The aim is to find, among 13 aluminium-doped crystals, a crystal whose maximum gap near the Fermi level is 2.376 eV within 0.100 eV. We calculate one candidate after another, using r2SCAN in VASP.

The following table summarises what earlier calculations tell us about the distance to the site's neighbours of each candidate.

| candidate | crystal structure | defect | mean distance to neighbours (Å) |
|---|---|---|---|
| ZnF2 | rutile | Al-doped, cell of 24 atoms | 1.83 |
| MgZn2O3 | R3 | Al-doped, cell of 24 atoms | 1.80 |
| Li2GePbS4 | I-42m | Al-doped, cell of 32 atoms | 2.24 |
| SiGe3 | R3m | Al-doped, cell of 28 atoms | 2.45 |
| MgZn2CdS4 | P3m1 | Al-doped, cell of 32 atoms | 2.28 |
| CaZn2As2 | P-3m1 | Al-doped, cell of 30 atoms | 2.49 |
| Ga3InAs4 | Amm2 | Al-doped, cell of 32 atoms | 2.47 |
| MgO | rock salt | Al-doped, cell of 54 atoms | 1.98 |
| Ga2BiSe4 | P4/nnc | Al-doped, cell of 28 atoms | 2.41 |
| MgZnO2 | P3m1 | Al-doped, cell of 36 atoms | 1.80 |
| ZnCdSe2 | P3m1 | Al-doped, cell of 32 atoms | 2.47 |
| SiGe | zinc blende | Al-doped, cell of 32 atoms | 2.45 |
| Zn2CdS3 | P3m1 | Al-doped, cell of 24 atoms | 2.28 |

Earlier results for aluminium-doped crystals show that those with a larger distance to the site's neighbours mostly have a smaller maximum gap near the Fermi level, and we use this to guide the choice.

Starting with Al-doped ZnF2, we get 4.051 eV. The value is too high. Al-doped Li2GePbS4 has a larger distance to the site's neighbours, namely 2.24 Å, so it comes next, giving 2.558 eV. To bring the result down, we choose Al-doped MgZn2CdS4, whose distance to the site's neighbours is larger at 2.28 Å. The calculation gives 2.517 eV. That is too high, so next comes a crystal with a larger distance to the site's neighbours: Al-doped Ga2BiSe4, whose distance to the site's neighbours is 2.41 Å. It gives 2.379 eV. The value agrees with the target within the tolerance, and the search is complete after four runs.